**Setting the band gap of TaNbV2O10 (Pm) by varying the biaxial strain in the (100) plane**

Which biaxial strain in the (100) plane gives TaNbV2O10 (Pm) a band gap of 1.620 eV, within 0.002 eV? We address this with PBEsol calculations in CP2K 2026.2. All structures had been relaxed with r2SCAN before these calculations. Calculations are available only at -2.4, -1.2, 0, +1.2 and +2.4 %.

We start at 0 %. This gives 1.665 eV.

The first value is too high. To learn which way to move, we run at +2.4 %. This gives 1.615 eV.

The results at 0 % and +2.4 % bracket the target. The next run uses +1.2 %, between the two. This yields 1.620 eV.

This is within the tolerance, so no further run is needed.